Target: density of 3.9 g/cm³, tolerance 0.1 g/cm³, among 9 crystals that contain magnesium. Density is computed per candidate, using CHGNet 0.3.0 in the chgnet package. Known mean atomic mass for each candidate:

```
candidate         structure  mean atomic mass (u)
LiMgVO4                Cmcm                 20.88
MgCdSeS                P3m1                 61.94
Mg3TeO6                 R-3                 29.65
Sr2MgTeO6             Fm-3m                 42.31
KMgCO3F               P-6m2                 20.34
Mg2Cd3Te5             I-4m2                102.38
MgCdS2                 P3m1                 50.21
Mg2Au3                P-3m1                127.90
MgVO3      cubic perovskite                 24.65
```

Guide for the selection: in earlier results for crystals that contain magnesium, mean atomic masses and densities mostly rise together.

1. The first crystal calculated is MgCdS2, with a density of 3.4 g/cm³.
2. This lies below the target. A crystal with a higher mean atomic mass is tried next: MgCdSeS, at 61.94 u. The result is 3.9 g/cm³.

That matches the target of 3.9 g/cm³, so this crystal is the answer. Search closed after two runs.